The search covers 10 crystals that contain lithium, looking for one with a formation energy of −0.99 eV/atom, within 0.09 eV/atom. Each candidate is calculated separately with MACE-MPA-0 in MACE. From earlier calculations, the mean nearest-neighbour distance of each candidate is already known:

| candidate | mean nearest-neighbour distance (Å) |
|---|---|
| Li4SiGeS6 (Cm) | 2.245 |
| LiAgO (P4/mmm) | 2.100 |
| LiNbO3 (P4mm) | 1.941 |
| LiTi4TlO8 (F-43m) | 2.065 |
| LiMgSn (P6_3/mmc) | 2.945 |
| Li6BiAs (P4/mmm) | 2.747 |
| LiGaSiO4 (C2/m) | 1.748 |
| LiNb2O5 (Cmmm) | 2.079 |
| LiPb (CsCl type) | 3.096 |
| BaLiCuO2 (Imma) | 2.015 |

The search is guided by earlier results for crystals that contain lithium, in which a larger mean nearest-neighbour distance usually came with a higher formation energy.

The search starts with LiNbO3, whose formation energy turns out to be −2.59 eV/atom. The value is below the target, so the next choice is Li6BiAs, with a larger mean nearest-neighbour distance of 2.747 Å, and it gives −0.59 eV/atom. That is too high, so the next candidate should have a smaller mean nearest-neighbour distance: LiAgO, at 2.100 Å. It gives −1.03 eV/atom. The value lies within the tolerance, which makes this crystal the answer to the search.